### Search over pressure for the lattice parameter c of MgSnN2 (R3m)

The aim was a lattice parameter c of 16.5597 Å for MgSnN2 (R3m), with a tolerance of 0.0200 Å, reached by varying the pressure. All runs were done in VASP at the SCAN level. Runs were available for 0, 2.5, 5, 7.5 and 10 GPa, and only for these.

Starting at 0 GPa, the calculation returned 16.7759 Å.

It is known that pressure usually shortens the lattice parameters. With the value too high, 5 GPa was chosen next and gave 16.5612 Å.

Since this met the target within the tolerance, the search was complete after two runs.